Share of Ge replaced by Si as a route to a target mean nearest-neighbour distance in NiGe (Pnma)

The question is at which share of Ge replaced by Si the mean nearest-neighbour distance of NiGe (Pnma) reaches 2.307 Å, within 0.004 Å. Calculations with PET-OMat-S in UPET answer it. Calculations are available only at 0, 25, 50, 75 and 100 %, so the answer must be chosen from these settings.

In the first run, at 100 %, the value obtained is 2.288 Å.

The opening run, at the outermost setting, returned a value that is too low. The remaining candidates all lie on one side of it, so 75 % follows, with a result of 2.305 Å. This agrees with the target of 2.307 Å within the tolerance, so the search ends after two runs.